The task is to find which of 10 crystals that contain titanium has a density of states near the Fermi level of 1.30 states/eV per atom, within 0.02 states/eV per atom. The density of states near the Fermi level is calculated for one candidate at a time with PBEsol in VASP.

Values of mean nearest-neighbour distance for each candidate, from earlier calculations, are listed below.

```
candidate   structure  mean nearest-neighbour distance (Å)
BaTi2SnS6      P4/mmm                                2.543
CaTiMn4Si4       C2/m                                2.399
TiNb2CN2       I4/mmm                                2.122
TiCu2AgMo        I4mm                                2.672
Ti3NbSi4           Pm                                2.473
Ti2Cu3         I4/mmm                                2.573
Ti4Pd3Ir       P4/mmm                                2.690
TiCr2MoC2        P4mm                                1.972
HfTi2C3          Immm                                2.174
TiNbAsC           R3m                                2.291
```

For crystals that contain titanium, earlier results indicate that a larger mean nearest-neighbour distance mostly goes with a higher density of states near the Fermi level. The next candidate is chosen on this basis. The search starts with TiCr2MoC2, which gives 0.63 states/eV per atom. Too low. Moving to a larger mean nearest-neighbour distance, the next run is Ti3NbSi4 (mean nearest-neighbour distance 2.473 Å), with a result of 0.48 states/eV per atom. With Ti3NbSi4 the deviation increased, against the expected trend. The mean nearest-neighbour distance alone does not account for the result, so further runs follow. Since the value is below the target, Ti4Pd3Ir is chosen next for its larger mean nearest-neighbour distance of 2.690 Å. It yields 1.30 states/eV per atom. With this result the target of 1.30 states/eV per atom is met. This is the crystal sought.